Here the search is over 13 crystals of space group Cm for a minimum direct gap of 1.44 eV, allowing 0.10 eV. The calculations are done one at a time with PBEsol in the unnamed plane-wave code.

Here is the mean atomic mass of every candidate, which is already available.

| candidate | mean atomic mass (u) |
|---|---|
| ScGaO3 | 32.5 |
| Si3Ge2 | 45.9 |
| Sc3GaP4 | 41.1 |
| Al5In3As8 | 67.4 |
| Al2In3SbAs4 | 82.0 |
| Sc2SiGeO7 | 27.5 |
| Ga3In4AsP6 | 66.4 |
| MgZn3O4 | 35.6 |
| AlIn3P4 | 61.9 |
| AlGa3P4 | 45.0 |
| B4SbAsP2 | 37.7 |
| Cd2TeSe | 107.8 |
| ZnAlCuSe3 | 65.5 |

Among crystals of space group Cm, the earlier results show a trend: a higher mean atomic mass mostly comes with a smaller minimum direct gap. This tells us where to look.

1. I started with Al5In3As8, whose minimum direct gap comes out as 0.86 eV.
2. That falls short, so the next candidate is ZnAlCuSe3, with a lower mean atomic mass of 65.5 u. Its result is 0.56 eV.
3. With ZnAlCuSe3 the value went the wrong way, contrary to the expected trend. The mean atomic mass clearly does not determine everything. Since the result is too low, I moved to a crystal with a lower mean atomic mass, namely Si3Ge2 (45.9 u), which gives 0.69 eV.
4. This is too low. Going to a lower mean atomic mass leads to ScGaO3, at 32.5 u, which gives 2.91 eV.
5. The linear estimate from the last two results is a mean atomic mass of roughly 41.4 u. Sc3GaP4, with 41.1 u, is the closest of those left, and its result is 1.41 eV.

With this result the crystal counts as a match for 1.44 eV, and no further candidates need to be checked.